For MgCdGe (half-Heusler), a volume per atom of 21.654 Å³ is targeted, with a tolerance of 0.010 Å³. The strain along [111] under uniaxial stress is varied, and each setting is calculated with r2SCAN+D3(BJ)-ATM+SOC in the unnamed code. The available runs cover the settings 0, +0.75, +1.5 and +2.25 %. No other setting can be run.

The first run, at +1.5 %, gives 21.828 Å³. The last result was too high. The correction follows from the fact that stretching a crystal usually gives it more volume. The next run was made at 0 %. This gave 21.648 Å³. The result meets the target of 21.654 Å³ within the tolerance. No further run is needed, and the search ends after two runs.